Which of 16 crystals of space group Pm-3n has a minimum optical phonon frequency of 96.6 cm⁻¹, within 3.0 cm⁻¹, is determined by calculating the minimum optical phonon frequency for one candidate at a time with PBEsol in Quantum ESPRESSO 7.5.

For each candidate, the bulk modulus has been obtained in earlier calculations. The values are as follows.

\begin{tabular}{lr}
\hline
candidate & bulk modulus (GPa) \\
\hline
Ta3Sb & 203.0 \\
Ti3Cu & 133.6 \\
Ti3Sb & 130.3 \\
Mo3Si & 269.3 \\
Zr3Au & 129.6 \\
Al3Pt & 137.3 \\
GaMo3 & 249.2 \\
V3Co & 232.2 \\
W3Si & 299.8 \\
AlMo3 & 240.3 \\
Ta3Au & 220.2 \\
Zr3Hg & 116.8 \\
Ti3Pt & 173.2 \\
V3Ir & 259.6 \\
V3Pt & 241.3 \\
V3Rh & 237.6 \\
\hline
\end{tabular}

For crystals of space group Pm-3n, earlier results indicate that the minimum optical phonon frequency is mostly higher where the bulk modulus is higher. Candidates are chosen accordingly. For Ti3Cu, the first candidate, a minimum optical phonon frequency of 132.3 cm⁻¹ is obtained. A lower bulk modulus is sought because the last value is too high. The candidate Zr3Hg (116.8 GPa) is taken and gives 82.7 cm⁻¹. A straight line through the last two results puts the target at a bulk modulus of about 121.5 GPa. Of the remaining candidates, Zr3Au comes nearest (129.6 GPa) and gives 88.9 cm⁻¹. A higher bulk modulus is sought because the last value is too low. The candidate Ti3Sb (130.3 GPa) is taken and gives 97.4 cm⁻¹. This result is close enough to 96.6 cm⁻¹, and the crystal is taken as the one sought. In total, four runs were made.